**Choosing the biaxial strain in the (111) plane for a desired in-plane stress in MnTe (zinc blende)**

The aim of this search is to find the biaxial strain in the (111) plane at which the in-plane stress of MnTe (zinc blende) reaches -0.451 GPa, within 0.080 GPa. The question is answered with PBEsol calculations in CP2K. For this question, the available settings are -1.5, -0.75, +0.75 and +1.5 %. Runs at any setting in between cannot be made.

The initial run is made at +1.5 % and gives 0.812 GPa.

So far the value is too high. Since more stretching needs more tensile stress, the next setting should lie on the side that corrects this, and -0.75 % was chosen. It gave -0.408 GPa. This is within the tolerance, and the search ends here after two runs.